# Setting the mean nearest-neighbour distance of HfN (rock salt) through the choice of biaxial strain in the (001) plane

The task is to find the biaxial strain in the (001) plane that puts the mean nearest-neighbour distance of HfN (rock salt) at 2.235 Å, with a tolerance of 0.002 Å. We calculate with MACE-MPA-0, using MACE. The available settings are 0, +0.75, +1.5 and +2.25 %. There are no runs at any other setting.

First run, at 0 %: 2.267 Å.

We started at one end of the settings and landed too high. So the search continues on the only side left, with +1.5 %, giving 2.245 Å.

A straight line through the last two runs reaches the target at about +2.18 %. The nearest available setting is +2.25 %, which gives 2.235 Å.

That is close enough to 2.235 Å, within the tolerance, so the search ends after three runs.